# Which of the films with (11-20) faces that contain phosphorus has the desired electron affinity

This section searches 10 films with (11-20) faces that contain phosphorus for one with an electron affinity of 4.42 eV, to within 0.03 eV. Candidates are calculated one at a time with PBEsol in VASP.

Earlier calculations give the mean nearest-neighbour distance for each candidate, as shown in the following table.

| candidate | crystal structure | film | mean nearest-neighbour distance (Å) |
|---|---|---|---|
| Ga2AsP(11-20) | R3m | 9.8 Å | 2.36 |
| InBSbP(11-20) | P3m1 | 7.8 Å | 2.15 |
| Ga2SbP(11-20) | P3m1 | 4.1 Å | 2.37 |
| In2PN(11-20) | P3m1 | 7.6 Å | 2.21 |
| Lu2BiP(11-20) | R-3m | 4.0 Å | 2.69 |
| Ga3In2As4P(11-20) | R3m | 4.1 Å | 2.41 |
| Al3P2N(11-20) | P3m1 | 7.2 Å | 2.09 |
| Mg3P2(11-20) | P-3m1 | 12.4 Å | 2.55 |
| In2SbP(11-20) | R3m | 4.4 Å | 2.57 |
| CdGeAsP(11-20) | R3m | 4.1 Å | 2.33 |

For films with (11-20) faces that contain phosphorus, it is known from earlier results that the mean nearest-neighbour distance and the electron affinity mostly move in opposite directions: those with a larger mean nearest-neighbour distance tend to have a smaller electron affinity. This served as a guide in choosing.

1. The search begins with Ga2AsP(11-20), for which the calculation gives 4.35 eV.
2. As this is below the target, the next candidate is CdGeAsP(11-20), whose mean nearest-neighbour distance of 2.33 Å is smaller. Its calculation yields 4.36 eV.
3. The value falls short of the target, and the search therefore moves to a smaller mean nearest-neighbour distance. For In2PN(11-20), with a mean nearest-neighbour distance of 2.21 Å, the result is 4.60 eV.

The search therefore ends here. Following the guiding rule and the values computed so far, a mean nearest-neighbour distance between 2.21 Å and 2.33 Å would be expected for the crystal sought, although no untried candidate falls between these two values. The nearest result, against a target of 4.42 eV, was 4.36 eV for CdGeAsP(11-20).